The biaxial strain in the (0001) plane is sought at which HfSe2 (CdI2 type) has a band gap of 0.366 eV within 0.020 eV. Each run is a PBE+D3(BJ) calculation in GPAW 26.7.0. The accessible settings are limited to -3, 0, +1.5 and +3 %.

First run: +1.5 %, with 0.302 eV. Since the result is too low and the direction is not yet known, a second run at 0 % follows, giving 0.243 eV. A linear estimate from the last two runs puts the target near +3.1 %. The closest setting available is +3 %, which gives 0.356 eV. The target 0.366 eV is met within the tolerance, which ends the search after three runs.

The runs above are tabulated in the order made.

| strain (%) | band gap (eV) |
|---|---|
| 1.5 | 0.302 |
| 0 | 0.243 |
| 3 | 0.356 |